# Looking for the right minimum direct gap among crystals that contain sulfur

Which of 10 crystals that contain sulfur has a minimum direct gap of 0.8 eV, within 0.1 eV? Calculations with LDA in VASP, one candidate at a time, can find out. The structures themselves come from an earlier relaxation with HSE06+D3. The mean atomic mass of every candidate is already known and is listed below.

| candidate | structure | mean atomic mass (u) |
|---|---|---|
| In2Bi2Te3S3 | Pm | 113 |
| Al2Bi2Te3S3 | Pm | 95 |
| Bi2Sb2Te3S3 | Pm | 114 |
| HC5SIO | P2_1/c | 26 |
| H2C10SO2F4 | P-1 | 14 |
| H4CSN2 | Pnma | 10 |
| Sn4TeS7 | P3m1 | 69 |
| H2C4SN | P2_1/c | 12 |
| H6C8S | P2_1 | 9 |
| H5C5SN3 | P-1 | 10 |

Earlier results for crystals that contain sulfur show that those with a higher mean atomic mass mostly have a smaller minimum direct gap, which helps guide the choice.

A calculation for Al2Bi2Te3S3 opens the search and yields 0.6 eV. Below the target, then. Next in line is Sn4TeS7, chosen for its lower mean atomic mass of 69 u, and it gives 0.8 eV. That matches the target of 0.8 eV, so this crystal is the one sought.